Which pressure yields the wanted volume per atom for GaBiTeSe2 (P3m1)

Task: find the pressure at which the volume per atom of GaBiTeSe2 (P3m1) reaches 25.06 Å³, within 0.04 Å³. Calculations with LDA in CP2K answer this. Runs are possible only at 0, 0.5, 1 and 1.5 GPa.

The first run, at 0 GPa, gives 25.59 Å³.

Because pressure lowers the volume per atom, a value that is too high calls for a move toward 0.5 GPa. There the result is 25.31 Å³.

By a linear estimate, the target lies near 0.95 GPa. The next run uses the nearest setting, 1 GPa, and returns 25.06 Å³.

Close enough to 25.06 Å³. The search stops after three runs.